This search looks for the strain along [010] under uniaxial stress that brings the band gap of SiO2 (Cc) to 6.396 eV, to within 0.004 eV, using r2SCAN calculations in VASP. Only the settings -3.6, -2.4, -1.2 and 0 % are supported for runs.

At 0 %, the first run yields 6.338 eV. With the first run at an end of the range and its value too low, only one direction is left to explore. The workflow continues with -1.2 %: 6.368 eV. The last two runs define a straight line that meets the target at about -2.3 %. The nearest possible setting, -2.4 %, yields 6.397 eV. With this result inside the tolerance, the workflow finishes after three runs.